The target is a mean nearest-neighbour distance of 2.2941 Å for MgAl2Se2S2 (R-3m), within 0.0010 Å, and the variable to adjust is the biaxial strain in the (0001) plane. Each run was a calculation with MACE-MPA-0+D3(BJ) in MACE. It should be said that runs could only be carried out at -2.4, -1.6, -0.8 and 0 %, and no intermediate settings were considered.

Starting at 0 % gives a value of 2.3018 Å. It is known that stretching a crystal usually moves its atoms apart. As the result up to this point was too high, this pointed towards -0.8 %, which gave 2.2968 Å. A linear estimate from the last two runs puts the target at roughly -1.23 %, so the next run was at -1.6 %, the closest setting available. It gives 2.2918 Å. The search found no setting within the tolerance. The results for -1.6 % and -0.8 %, which are neighbours, lie on either side of the target of 2.2941 Å. Of these, -1.6 % is closer, with 2.2918 Å. By linear interpolation, the target would be reached at about -1.23 %.